The task is to find the biaxial strain in the (0001) plane at which Ga4Ni3Pt (R3) has a volume per atom of 13.045 Å³, within 0.010 Å³. The runs use PET-MAD-S 1.6 in UPET 0.3.1. Results can be obtained for 0, +0.5, +1 and +1.5 %, and for no other settings.

To begin, +1 % is tried, giving 13.178 Å³. Next step: 0 %, chosen because the value is too high and stretching a crystal usually gives it more volume. This run gives 13.047 Å³. Since this lies within the tolerance of the target value, no further runs are needed.